A wanted formation energy among crystals of space group C2

Here, 12 crystals of space group C2 are candidates. One of them should have a formation energy of -0.473 eV/atom, within 0.070 eV/atom. The candidates are calculated one by one with PBE, using VASP.

Known values of mean atomic mass are given for all candidates in the following table.

| candidate | mean atomic mass (u) |
|---|---|
| Au4BrN3Cl2 | 98.07 |
| Cd4Bi6ICl | 155.49 |
| Al2In6Sb5As3 | 98.53 |
| Zn2CdO3 | 48.53 |
| NaCrP2S7 | 32.85 |
| KMnP2S7 | 34.58 |
| Si6Ge5Sn2C3 | 50.32 |
| Mn3Cr3As2 | 58.83 |
| Hf3Si3N8 | 52.27 |
| ZnCdHg4Te6 | 145.48 |
| Mg2SiSnP4 | 39.91 |
| AlIn3Ag4Te8 | 113.98 |

For crystals of space group C2, earlier results indicate that mean atomic mass and formation energy mostly rise together. The candidates are chosen with this in mind.

1. First, Al2In6Sb5As3 is calculated. The result is -0.176 eV/atom.
2. The result is too high. A lower mean atomic mass is therefore sought. Mn3Cr3As2 is chosen (58.83 u), and it gives -0.007 eV/atom.
3. The result for Mn3Cr3As2 does not follow the rule of thumb. It is further from the target. More than the mean atomic mass must matter. The search continues. Since the value is too high, we try NaCrP2S7, which has a lower mean atomic mass (32.85 u). It gives -0.496 eV/atom.

The target is met by NaCrP2S7, with -0.496 eV/atom. In all, three runs were made.